Calculations with PBEsol in VASP were used to find the strain along [0001] under uniaxial stress at which FeB2 (P6/mmm) has a volume per atom of 7.135 Å³, within 0.007 Å³. The answer has to be looked for among -2.4, -1.2, 0, +1.2 and +2.4 %, since runs are possible at these settings only.

A first run was made at +1.2 % and gave 7.094 Å³. Because the result so far was too low and stretching a crystal usually gives it more volume, +2.4 % was chosen next. It gave 7.133 Å³. This agrees with the target of 7.135 Å³ within the tolerance. In total, two runs were made.